**Finding the biaxial strain in the (11-20) plane that sets the density of GaInAsN (R3m)**

Goal: find the biaxial strain in the (11-20) plane that gives GaInAsN (R3m) a density of 5.88 g/cm³, to within 0.01 g/cm³. Each run is a PET-OMat-S calculation in UPET. The search is limited to -2, -1, 0, +1 and +2 %. Runs at other settings are not possible.

Starting at 0 % yields 5.82 g/cm³. Because stretching a crystal usually lowers its density, a result that is too low calls for a move toward -2 %. That run gives 5.88 g/cm³. The value is close enough. The search ends after two runs.